Target: a maximum zone-centre vibration frequency of 269.3 cm⁻¹ for LaS (rock salt), within 6.0 cm⁻¹. The share of S replaced by Te is varied, and each run is calculated with PBEsol in VASP 6.6.1. The available settings are limited to 0, 25, 50, 75 and 100 %.

The first run, at 50 %, gives 202.5 cm⁻¹. Too low, and the direction is not yet known. A probe at 0 % gives 268.6 cm⁻¹. With the target of 269.3 cm⁻¹ met within tolerance, no further run is needed. The search took two runs.